Problem: for HfZnP2 (R3m), which pressure brings the volume per atom to 22.7 Å³ within 0.1 Å³? Each trial is a PBE calculation in VASP. The search is restricted to 0, 1, 2 and 4 GPa, since no other settings can be run.

At 0 GPa, the first run gives 23.0 Å³.

So far the result is too high, and pressure lowers the volume per atom. This points to 1 GPa, which gives 22.7 Å³.

The result meets the target 22.7 Å³ within the tolerance, so no further run is needed.